The search seeks, among 11 crystals of space group I4/mmm that contain germanium, one with a lattice parameter a of 3.5190 Å to within 0.0300 Å, calculating each candidate in turn with LDA in CP2K 2026.2. The table lists the known mean atomic mass of every candidate.

```
candidate  mean atomic mass (u)
Ge3Te2S                   84.19
Si2Ge                     42.93
Ge4PbS5                   65.80
LaCo2Ge2                  80.41
YCo2Ge2                   70.41
CaGe2                     61.78
Cu3Ge                     65.82
TiGe2                     64.38
LaNi2Ge2                  80.31
Ge2Sn                     87.99
Ge3SeS2                   60.16
```

For crystals of space group I4/mmm that contain germanium, earlier results indicate that the lattice parameter a mostly rises with the mean atomic mass: a higher mean atomic mass usually means a larger lattice parameter a. This informs the selection.

The first calculation, of LaNi2Ge2, yields 4.0966 Å. The value is too high. CaGe2 is calculated next, because its mean atomic mass of 61.78 u is lower. The result is 3.5004 Å. This crystal meets the criterion, and the search concludes after two runs.